Among 11 crystals of space group Fd-3m, we look for one with a bulk modulus of 206 GPa, within 8 GPa, calculating the bulk modulus with PBEsol in the unnamed code for one candidate at a time. Earlier calculations give the formation energy for every candidate, as summarised in the following table.

```
candidate  formation energy (eV/atom)
Lu2Sn2O7                      -2.6078
Lu2Ti2O7                      -3.3690
In3Te4                        -0.2045
Co3O4                         -1.0635
Sr2NF                         -1.9242
Ni3S4                         -0.4922
ScTaC2                        -0.7664
Al3Te4                        -0.3107
Ga3Te4                        -0.1542
Ti2C                          -0.7254
LiInTe2                       -0.5140
```

We are guided by earlier results for crystals of space group Fd-3m, in which a higher formation energy mostly came with a lower bulk modulus.

Calculating Ga3Te4 first, we find a bulk modulus of 49 GPa. Since the value is too low, the next candidate should have a lower formation energy. We chose Sr2NF, with -1.9242 eV/atom, and found 62 GPa. Being below the target, this calls for a candidate with a lower formation energy. Lu2Ti2O7, at -3.3690 eV/atom, gives 205 GPa. This meets the target of 206 GPa within the tolerance, so the search ends with this crystal.